We want to know the biaxial strain in the (0001) plane for which the mean nearest-neighbour distance of Ca4Cu2PbBi (R-3m) comes to 3.102 Å within 0.001 Å. Calculations with PET-OMAD-S, carried out in UPET, will tell us. The calculations in this exercise can only be run at the following settings: -2.25, -1.5, -0.75 and 0 %.

We begin with a run at 0 %, which gives 3.111 Å. Our current result is too high, and we know that stretching a crystal usually moves its atoms apart. This tells us which side of the range to search, and the next run, with -1.5 %, gives 3.102 Å. This meets the target of 3.102 Å within the tolerance, and the search is complete.